Using GLLB-SC in GPAW, I searched for the pressure at which InP (zinc blende) has a minimum direct gap of 1.53 eV, within 0.03 eV. The crystal structures come from an earlier relaxation with PBEsol. My runs can be set up at 0, 1.5, 3 and 6 GPa and nowhere else.

A first calculation at 6 GPa gives 2.00 eV. The first run was at an extreme setting and gave a value that was too high. Only settings on one side of it remain, so I continued with 3 GPa, which gives 1.76 eV. The linear estimate from the last two runs is about 0.1 GPa. I used 0 GPa, the nearest setting available, and it gives 1.46 eV. Since the target falls between the results at 0 GPa and 3 GPa, the next run was at 1.5 GPa, between the two. The result is 1.62 eV. Neither 0 GPa nor 1.5 GPa gives a result within the tolerance, although 1.53 eV lies between the two, and no setting lies between them. I report 0 GPa as the closest, at 1.46 eV. A straight line through both results meets 1.53 eV at about 0.7 GPa.